To determine at which biaxial strain in the (0001) plane the volume per atom of V2C (CdI2 type) comes to 10.78 Å³ (within 0.02 Å³), we performed a series of PBEsol calculations with GPAW. Runs can be carried out only at 0, +0.75, +1.5 and +2.25 %, with no intermediate settings.

Starting at 0 %, we obtain 10.65 Å³.
With the current value too low, the choice of the next setting follows from the fact that stretching a crystal usually gives it more volume. Accordingly, +0.75 % is calculated next and yields 10.78 Å³.
Since this is within the tolerance, the search is complete after two runs.